## LiZnP (half-Heusler): volume per atom as a function of share of P replaced by As

For LiZnP (half-Heusler), the share of P replaced by As was sought at which the volume per atom equalled 17.7 Å³ to within 0.1 Å³. The volume per atom was calculated with PBE using Quantum ESPRESSO. Runs were possible only at the following settings: 0, 25, 50, 75 and 100 %.

The initial setting was 0 %, for which 15.8 Å³ was obtained. Since the first run already lay at an end of the range and fell below the target, the remaining choices lay on a single side. The search moved to 25 %, where the result was 16.2 Å³. Since the last step had not gone far enough, the next run was made beyond it, at 50 %, yielding 16.7 Å³. The last two results, joined by a straight line, pointed to roughly 100 %. Since 100 % was the nearest available setting, the run was made there, giving 17.7 Å³. The value was within the tolerance, so the search concluded after four runs.